For AlN (zinc blende), the aim is to find the strain along [111] under uniaxial stress at which the minimum direct gap comes to 4.096 eV, within 0.010 eV, using PW91 calculations in SIESTA. Only the settings 0, +0.8, +1.6 and +2.4 % were available for the runs.

Starting at +1.6 %, the calculation gives 4.002 eV. This is too low, and a single run does not show which way to go, so a second run is made at +0.8 %. It gives 4.090 eV. The tolerance is satisfied at this point, which concludes the search.